### The maximum zone-centre phonon frequency without LO shift of crystals that contain tungsten and the search for a match

We look among 9 crystals that contain tungsten for a maximum zone-centre phonon frequency without LO shift of 356.84 cm⁻¹, within 8.00 cm⁻¹. The maximum zone-centre phonon frequency without LO shift is computed for a single candidate at a time, using rev-vdW-DF2 in CP2K 2026.2. We already know the mean atomic mass of all candidates. Here it is.

```
candidate  structure  mean atomic mass (u)
NbWTe4         P-6m2                   131
WSiGe           I4mm                    95
TaNbW2         F-43m                   160
WS2         P6_3/mmc                    83
WMoTe3S         P3m1                   116
WMoS4          P-6m2                    68
TaWTe4         P-6m2                   146
WSe3          P4/nmm                   105
TaW             Cmmm                   182
```

Among crystals that contain tungsten, a higher mean atomic mass mostly goes with a lower maximum zone-centre phonon frequency without LO shift, according to earlier results. The search uses this to pick the next candidate. The first candidate is WMoS4. Its maximum zone-centre phonon frequency without LO shift comes out at 465.24 cm⁻¹. To bring the value down, we need a higher mean atomic mass. WSe3 has 105 u and gives 328.25 cm⁻¹. Draw a straight line through the last two points. It reaches the target at a mean atomic mass of roughly 97 u. WSiGe, at 95 u, is the closest match left. It gives 358.06 cm⁻¹. So the search has found its crystal. It took three runs.